## Data on crystals of three elements: selection by band gap

Among 11 crystals of three elements, a crystal with a band gap of 4.009 eV, within 0.200 eV, is sought. Calculations with PBE+D3 in SIESTA are carried out for one candidate after another. Prior to these calculations, all structures were relaxed with r2SCAN. The candidates are listed below together with their known mean atomic mass.

| candidate | structure | mean atomic mass (u) |
|---|---|---|
| SiGeO4 | P321 | 27 |
| In8AsP7 | Cm | 76 |
| In2SeS | Pmn2_1 | 85 |
| Cu3PSe4 | Pmn2_1 | 67 |
| Si3GeO8 | P312 | 24 |
| Si3GeO8 | P3 | 24 |
| SrSi6N8 | Imm2 | 25 |
| CaCd2P2 | P-3m1 | 65 |
| ZnHgSe2 | P3m1 | 106 |
| MgCuO3 | R-3 | 27 |
| Ga5InN6 | P3m1 | 46 |

A trend known from earlier results for crystals of three elements was used: a higher mean atomic mass mostly goes with a smaller band gap. First, CaCd2P2 is calculated, giving a band gap of 0.984 eV. The last value lies below the target. Moving to a lower mean atomic mass, Si3GeO8 (P312) (24 u) is calculated, and 4.683 eV is obtained. With the result too high, SiGeO4 is taken next, as its mean atomic mass of 27 u is higher. It gives 3.976 eV. The target 4.009 eV is thereby met, so this crystal was taken as the one looked for.